For Si2GeSn (P-4m2), the question is which biaxial strain in the (001) plane brings the strain normal to the plane to −0.9 % within 0.2 %. Calculations with LDA in Quantum ESPRESSO were used to find out. Because the available runs cover just -2.4, -1.2, +1.2 and +2.4 %, the question can only be answered to the resolution of these settings.

At +2.4 %, the first calculation gives −2.1 %. It is known that a crystal that is stretched in a plane usually gets thinner across it. As the result up to this point was too low, this pointed towards +1.2 %, which gave −1.0 %. This lies close enough to the target of −0.9 %, and the search was therefore stopped after two runs.